### Selecting a crystal with a prescribed work function from films that contain copper

The task is to identify which of 15 films that contain copper reaches a work function of 4.283 eV within 0.100 eV. Calculations with PBEsol in the unnamed plane-wave code treat one candidate at a time.

For each candidate, the mean nearest-neighbour distance is known from earlier calculations and is given below.

```
candidate          crystal structure                     film  mean nearest-neighbour distance (Å)
Mg3CuO4(110)                       –  12 Å, Cu at the surface                                2.051
In2Cu3Au9Sn4(110)                  –   8 Å, Sn at the surface                                2.768
YCu(110)                   CsCl type                    9.7 Å                                2.798
Ta10CuRuW8(110)                    –   9 Å, Cu at the surface                                2.685
ThCu2(10-11)                       –  10 Å, Cu at the surface                                2.614
Fe2Ni3Cu4(010)                     –  11 Å, Fe at the surface                                2.457
CuWO4(001)                      P2/c                    7.5 Å                                1.815
CuAuSn2(10-10)                 P-3m1                    3.7 Å                                2.611
Zn2NiCu(110)                    Pmmm                    6.3 Å                                2.485
Sc3AlCu2(101)                 P4/mmm                   12.3 Å                                2.710
Cu5Au2(110)                        –   9 Å, Au at the surface                                2.509
YCu2Si2(100)                       –   8 Å, Cu at the surface                                2.449
CuSe(110)                zinc blende                    9.6 Å                                2.322
BaCuF4(010)                   Cmc2_1                    7.1 Å                                2.089
CuAuSn(100)                   I4/mmm                    4.1 Å                                2.588
```

For films that contain copper, earlier results indicate that the mean nearest-neighbour distance and the work function mostly move in opposite directions: a larger mean nearest-neighbour distance tends to accompany a smaller value of work function. The choice of candidates follows this. For Zn2NiCu(110), the first candidate, the calculation gives 4.863 eV. This result is too high, so the next candidate has a larger mean nearest-neighbour distance: ThCu2(10-11), with 2.614 Å. It gives 3.245 eV. From a linear estimate, the target corresponds to a mean nearest-neighbour distance of about 2.531 Å. The search continues with Cu5Au2(110), whose mean nearest-neighbour distance of 2.509 Å is nearest, and obtains 4.908 eV. A straight line through the last two results places the target at a mean nearest-neighbour distance of about 2.548 Å. Of the remaining candidates, CuAuSn(100) comes closest with 2.588 Å, and it gives 4.330 eV. With this result the search for a crystal matching 4.283 eV is complete.